The biaxial strain in the (110) plane is to be found at which GeSn (I-4m2) has a strain normal to the plane of -0.8 %, within 0.1 %. Calculations are done with PET-OMAD-S in UPET. Runs can be performed at the following settings only: -1, -0.5, +0.5 and +1 %.

At -0.5 %, the first result is 0.4 %.

The value so far is too high. Since a crystal that is stretched in a plane usually gets thinner across it, +0.5 % was run next. It gave -0.5 %.

The last two runs, joined by a straight line, point to about +0.83 %. At +1 %, the nearest available, -0.8 % is obtained.

This result lies within the tolerance, so no further runs are needed. Total: three runs.

All runs described above are listed below in the order in which they were made.

```
strain (%)	normal strain (%)
-0.5	0.4
0.5	-0.5
1	-0.8
```